FeNi (C2/m): choice of strain along [010] under uniaxial stress for a target density

The target is a density of 8.203 g/cm³ for FeNi (C2/m), with a tolerance of 0.010 g/cm³. The setting varied is strain along [010] under uniaxial stress. Each run is an MEAM calculation in LAMMPS. Calculations can be run at -3, -1.5, 0, +1.5 and +3 % and at no other settings.

First run: 8.252 g/cm³ at 0 %. A value that is too high calls for a change of setting. It is known that stretching a crystal usually lowers its density. This points to +3 %. With +3 %, the value is 8.144 g/cm³.

By a straight line through the last two results, the target lies at about +1.4 %. +1.5 % is the nearest setting that can be used. It gives 8.197 g/cm³. That is within the allowed distance from 8.203 g/cm³. The search is complete.